Here the task is to tune the biaxial strain in the (0001) plane until the band gap of GaInO3 (R-3) is 1.116 eV, within 0.030 eV. The runs are done with PBE in VASP 6.6.1. The settings you can choose from are 0, +1.2, +2.4 and +3.6 %, and nothing in between can be run.

At 0 %, the first calculation gives 1.451 eV. With +1.2 %, the next run gives 1.299 eV. This is the only direction left, because the first run used the last setting at one end of the range and its value was too high.

A straight line through the last two runs reaches the target at about +2.6 %. The nearest available setting is +2.4 %, which gives 1.128 eV. We are within the tolerance now, so the search stops here after three runs.

Here are all of these runs together, in the order we carried them out.

\begin{tabular}{lr}
\hline
strain (\%) & band gap (eV) \\
\hline
0 & 1.451 \\
1.2 & 1.299 \\
2.4 & 1.128 \\
\hline
\end{tabular}